Target: a minimum direct gap of 4.23 eV, within 0.10 eV, among 10 crystals of space group R3. Candidates are calculated sequentially with PBE in VASP 6.6.1.

Values of volume per atom from earlier calculations are available for all candidates:

```
candidate	volume per atom (Å³)
Ti2AgSbO6	13.694
LiTa2AgO6	11.885
Nb2PbO6	14.260
GaBi3O6	15.221
ScAl3O6	9.482
HfTiInCuO6	12.129
KNaBi2O6	16.679
Os4Si3Ge	14.110
NaLiTa2S6	20.632
ZrTiZn2O6	11.358
```

The choice of candidate is guided by earlier results for crystals of space group R3: in these, the volume per atom and minimum direct gap mostly move in opposite directions, so a larger volume per atom points to a smaller minimum direct gap.

First, Os4Si3Ge is calculated, giving 0.51 eV. Too low. The next choice is ScAl3O6, whose volume per atom of 9.482 Å³ is smaller, and it yields 5.16 eV. A straight line through the last two results puts the target at a volume per atom of about 10.408 Å³. Of the remaining candidates, ZrTiZn2O6 comes closest (11.358 Å³), and it gives 3.29 eV. After three runs, the workflow stops without finding a suitable crystal. The rule that guided the search, taken together with the values obtained, places the required volume per atom between 9.482 Å³ and 11.358 Å³. No untried candidate lies within that interval. The nearest value came from ScAl3O6, with 5.16 eV.